# Determination of the pressure at which PtRuS4 (Cmmm) reaches a target density

Target: density of PtRuS4 (Cmmm) equal to 6.58 g/cm³, tolerance 0.02 g/cm³. Variable: pressure. Method: PBE. Program: CP2K. Runs are available only at the following settings: 0, 3, 6 and 9 GPa.

Starting at 0 GPa, the result is 6.43 g/cm³. The current result is too low. It is known that pressure raises the density. Accordingly, 6 GPa is chosen next. Result: 6.71 g/cm³. A straight line through the two most recent results crosses the target at approximately 3.2 GPa. Calculated at 3 GPa: 6.58 g/cm³. The result agrees with the target of 6.58 g/cm³ within the tolerance. The search is complete after three runs.